**Finding the biaxial strain in the (001) plane at which BaS (rock salt) reaches a target density**

Calculations with PBE+D3(BJ) in GPAW 26.7.0 were used to determine the biaxial strain in the (001) plane at which BaS (rock salt) attains a density of 4.267 g/cm³, within 0.010 g/cm³. Only the settings -2, -1, 0, +1 and +2 % are accessible in the present set of runs.

The first run, at 0 %, gives 4.339 g/cm³.

At this stage the result was too high. It is known that stretching a crystal usually lowers its density, so +2 % was chosen next, giving 4.195 g/cm³.

From a straight line through the two most recent points, the target lies at roughly +1.0 %. At +1 %, the closest setting available, we obtain 4.266 g/cm³.

No further settings were tried, as this value falls within the tolerance. The search thus required three runs.

In the following table, the runs are collected in the order in which they were carried out.

```
strain (%)  density (g/cm³)
0                     4.339
2                     4.195
1                     4.266
```